Can one of 12 crystals that contain scandium reach an effective electron mass of 1.033 mₑ? A match within 0.100 mₑ counts. We test candidates one after another with r2SCAN, run in VASP.

For each candidate, the band gap comes from earlier calculations. They are listed here.

| candidate | band gap (eV) |
|---|---|
| ScAlO3 (cubic perovskite) | 1.821 |
| CaSc2HfO6 (P4/mmm) | 2.018 |
| ScIn2N3 (P3m1) | 1.013 |
| Sc2ZnO4 (R3m) | 3.188 |
| BaScNbSnO6 (R3m) | 2.364 |
| YSc2In3N6 (Cm) | 1.499 |
| Sc3Al2InN6 (C2) | 1.724 |
| ScAgO2 (R-3m) | 2.517 |
| Sc2AlGaAs4 (Amm2) | 0.884 |
| Ba2ScNbO6 (Pmm2) | 1.583 |
| Na2ScPCO7 (P2_1/m) | 5.019 |
| ScAlO3 (R3c) | 5.228 |

For crystals that contain scandium, earlier results point one way. When the band gap is larger, the effective electron mass is mostly larger too. That helps decide which candidate to try.

1. First up is YSc2In3N6, with an effective electron mass of 0.171 mₑ.
2. That is too low. So the next crystal should have a larger band gap. We pick BaScNbSnO6, with 2.364 eV. It gives 1.005 mₑ.

So the search has found its crystal. It took two runs.